Ge4S3O (Pm): search over strain along [010] under uniaxial stress for a target minimum direct gap

Calculations with rev-vdW-DF2 in VASP were used to find the strain along [010] under uniaxial stress that brought the minimum direct gap of Ge4S3O (Pm) to 1.408 eV, within 0.008 eV. Settings available for the runs: -2.4, -1.6, -0.8 and 0 %. Nothing in between could be run.

The series began at -1.6 %, with a result of 1.464 eV. Too high. With only one point the direction was not known, so a second run followed at -0.8 %, giving 1.407 eV. That met the target within the tolerance. The search was closed after two runs.